The question addressed here is what biaxial strain in the (0001) plane gives In2O3 (R-3c) an in-plane stress of -6.067 GPa, allowing a deviation of 0.600 GPa. It is answered by calculations with PBEsol in GPAW 26.7.0. The available settings are limited to -2, -1, +1 and +2 %.

The search begins at +1 %, where the result is 3.070 GPa. So far the value is too high. It is known that more stretching needs more tensile stress. The search therefore continues with -2 %, and the result is -6.418 GPa. The value -6.418 GPa obtained at -2 % satisfies the target, so no further runs are required.